The task is to find the biaxial strain in the (001) plane at which W3MoSi8 (C2/m) has a mean nearest-neighbour distance of 2.595 Å, within 0.001 Å. For this, calculations are made with PBEsol in VASP. It should be kept in mind that runs are possible at -1.5, 0, +1.5 and +3 % and at no other settings.

A value of 2.593 Å is found in the first run, which is made at 0 %.
A value that is too low has been obtained. As stretching a crystal usually moves its atoms apart, the next run is made at +1.5 %. This run yields 2.596 Å.
The target is therefore met within the tolerance, and the search ends here after two runs.
By interpolation between the runs, a value of exactly 2.595 Å is expected at about +1.00 %.